Using UPET 0.3.1 with PET-OMat-S, candidates among 8 crystals of space group R3m that contain sulfur are calculated one by one until one has a longitudinal speed of sound of 4.2 km/s, within 0.1 km/s.

Candidates with their known mean atomic mass:

| candidate | mean atomic mass (u) |
|---|---|
| Cd5Hg2TeS6 | 91.66 |
| NaCrSeS | 46.50 |
| Cd4Te2SeS | 101.98 |
| LiCrSeS | 42.49 |
| Mg5Te4S | 66.40 |
| KCrSeS | 50.53 |
| MnZnSeS | 57.84 |
| Cd8TeSe4S3 | 89.93 |

For crystals of space group R3m that contain sulfur, earlier results link a higher mean atomic mass with a lower longitudinal speed of sound in most cases. Candidates are picked with this in mind.

The first calculation, for LiCrSeS, gives 4.9 km/s. Since the value is too high, a crystal with a higher mean atomic mass is chosen next. This is Mg5Te4S, with 66.40 u, and it gives 3.9 km/s. Drawing a straight line through the two latest points gives a mean atomic mass of roughly 59.23 u. MnZnSeS, with 57.84 u, is nearest and yields 4.4 km/s. Closest so far: MnZnSeS, at 4.4 km/s. The search rule and the results point to a mean atomic mass from 57.84 u to 66.40 u for the wanted crystal, and no untried candidate has one in that range. Search closed after three runs with no crystal found.